Locating a specified ionisation energy among films that contain oxygen

Among 11 films that contain oxygen, the search looks for one with an ionisation energy of 5.530 eV, within 0.080 eV. Each candidate is calculated separately with revPBE in SIESTA.

Values of the mean nearest-neighbour distance, known from earlier calculations, are available for every candidate:

| candidate | crystal structure | film | mean nearest-neighbour distance (Å) |
|---|---|---|---|
| HfO2(100) | P4_2/nmc | 9.0 Å | 2.070 |
| TiO2(001) | C2/m | 12.5 Å | 1.872 |
| HfGeO4(10-10) | P6_3mc | 5.2 Å | 1.809 |
| TiSnO4(010) | – | 10 Å, O at the surface | 1.992 |
| Ag6SO2(111) | – | 8 Å, S at the surface | 2.168 |
| Ag2O(111) | – | 8 Å, O at the surface | 2.115 |
| NaBiO2(001) | C2/c | 9.6 Å | 2.255 |
| Ag6SeO2(111) | – | 8 Å, Se at the surface | 2.185 |
| YTaO4(100) | I-4m2 | 4.0 Å | 1.973 |
| Ta2O5(010) | Pmmn | 6.6 Å | 1.943 |
| Nb2O5(100) | C2/m | 19.4 Å | 1.873 |

The choice of candidate follows a trend from earlier results for films that contain oxygen: where the mean nearest-neighbour distance is larger, the ionisation energy is mostly lower.

1. The first candidate is Ta2O5(010), with an ionisation energy of 5.200 eV.
2. With the value too low, TiO2(001) follows, with a smaller mean nearest-neighbour distance of 1.872 Å. It yields 6.705 eV.
3. Since the value is above the target, a crystal with a larger mean nearest-neighbour distance is chosen next. This is Nb2O5(100), at 1.873 Å, and it gives 5.525 eV.

With this value inside the tolerance, the crystal is the one sought, and the workflow finishes after three runs.